The task: find the strain along [001] under uniaxial stress that gives HfNiSi (half-Heusler) a minimum optical phonon frequency of 235.5 cm⁻¹, within 0.4 cm⁻¹. We calculate with optB86b-vdW in VASP. We can run the calculation only at 0, +0.75, +1.5 and +2.25 %.

The search starts at 0 %, with a result of 240.9 cm⁻¹. The first run used a setting at one end of the range and gave a value that is too high. Only settings on one side remain. The next run therefore uses +0.75 %, which gives 238.4 cm⁻¹. The last two runs give a linear estimate of about +1.62 %. We choose +1.5 %, the closest setting, and find 235.5 cm⁻¹. We are within the tolerance now, and the search stops after three runs.